Tuning the maximum zone-centre phonon frequency without LO shift of NaN3 (C2/m) by pressure

Using PBEsol in Quantum ESPRESSO, we search for the pressure that gives NaN3 (C2/m) a maximum zone-centre phonon frequency without LO shift of 2252 cm⁻¹, within 2 cm⁻¹. Only the settings 0, 1.5, 3, 4.5 and 6 GPa were available for the calculations.

We start at 0 GPa, which gives 2211 cm⁻¹. With the first run at an extreme setting and its value too low, every remaining setting lies on one side of it. Of these, we take 1.5 GPa next, and it gives 2225 cm⁻¹. Drawing a straight line through the last two results, we expect the target at about 4.4 GPa. The nearest setting we can use is 4.5 GPa. It gives 2248 cm⁻¹. The step helped but fell short, so we push on to 6 GPa. The result is 2259 cm⁻¹. Neither 4.5 GPa nor 6 GPa brings the result within the tolerance, although the target of 2252 cm⁻¹ lies between the two, and no setting sits between them. The best we can do is 4.5 GPa, which gives 2248 cm⁻¹. Drawing a straight line between the two results, the target would be reached at about 5.0 GPa.